Searching crystals that contain arsenic for a chosen band gap

Which of 10 crystals that contain arsenic has a band gap of 0.85 eV, within 0.05 eV? To find out, we calculate the band gap with PBEsol in Quantum ESPRESSO 7.5, one candidate at a time. The formation energy of every candidate is known from previous calculations. Here they are:

| candidate | structure | formation energy (eV/atom) |
|---|---|---|
| LiAsH6 | R-3 | 0.2367 |
| In4AsP3 | P-43m | -0.1946 |
| Al4AsP3 | P-4m2 | -0.5375 |
| Al3InAs2P2 | Fmm2 | -0.4228 |
| Ga4InAs5 | I-4 | -0.2851 |
| Al2BSbAs2 | P3m1 | 0.1082 |
| Ga3As2P | Pmn2_1 | -0.3361 |
| AlGaIn2SbAs3 | Cm | -0.1823 |
| In7As3P4 | R3m | -0.1967 |
| GaInBiAs | Pmm2 | -0.0374 |

Earlier results for crystals that contain arsenic offer a useful guide: those with a higher formation energy mostly have a smaller band gap.

AlGaIn2SbAs3 goes first, and its band gap comes out at 0.00 eV.

The result is below the target, so we turn to a crystal with a lower formation energy, namely Al3InAs2P2 (-0.4228 eV/atom), which gives 1.17 eV.

A straight line through the last two results puts the target at a formation energy of about -0.3570 eV/atom. Of the crystals left, Ga3As2P comes closest, at -0.3361 eV/atom, and it gives 0.78 eV.

Here the search runs out of options. The results and the rule behind the search agree that the formation energy should lie between -0.4228 eV/atom and -0.3361 eV/atom, and no candidate we have not yet tried comes within those bounds. For comparison, Ga3As2P got closest, at 0.78 eV.